This search looks for the biaxial strain in the (001) plane that gives Ni3Cu3Sn2 (Pmm2) a volume per atom of 13.611 Å³, to within 0.010 Å³. Each run is a PBE calculation in VASP. Runs can be made at -1, -0.5, 0, +0.5 and +1 % only.

A first calculation at 0 % yields 13.702 Å³. So far the value was too high. The search moved to −1 % because stretching a crystal usually gives it more volume. This run gave 13.608 Å³. This is within the tolerance, and the search ended.